# Which thickness of a film with (10-10) faces yields the wanted mean nearest-neighbour distance for KSnAs (P6_3mc)

At what thickness of a film with (10-10) faces does KSnAs (P6_3mc) have a mean nearest-neighbour distance of 2.806 Å, within 0.004 Å? PET-MAD-S 1.6 runs in UPET 0.3.1 are used to find out. At 3.6, 7.1, 10.7 and 14.2 Å a run is possible, and at no other setting.

Starting at 10.7 Å yields 2.872 Å. The value exceeds the target. To find the direction, a second run is made at 3.6 Å. Result: 2.804 Å. That meets the target: 3.6 Å, with 2.804 Å, after two runs.